At which biaxial strain in the (001) plane does the strain normal to the plane of Cu3PS4 (Pm) reach −0.7 %, within 0.1 %? Calculations with r2SCAN in VASP answer this. The settings open to calculation are -1.6, -0.8, +0.8 and +1.6 %, and no others.

The search starts at −1.6 %, with a result of 1.5 %. The current value is too high. It is known that a crystal that is stretched in a plane usually gets thinner across it. The next setting is therefore +0.8 %, giving −0.7 %. This meets the target within the tolerance. The search ends after two runs.